## Dependence of the minimum direct gap of Na2Li3F5 (I4/mmm) on biaxial strain in the (001) plane

The biaxial strain in the (001) plane at which Na2Li3F5 (I4/mmm) attains a minimum direct gap of 6.885 eV, within 0.030 eV, is sought through calculations with PBEsol in Quantum ESPRESSO. The runs are restricted to -3, -1.5, 0, +1.5 and +3 %.

The search starts at +1.5 %, with 6.705 eV. The value is too low, and one run does not show which way to go, so −1.5 % is tried next: 7.056 eV.

A straight line through the last two runs reaches the target at about 0.0 %, and the nearest available setting, 0 %, gives 6.879 eV. This meets the target within the tolerance and concludes the search.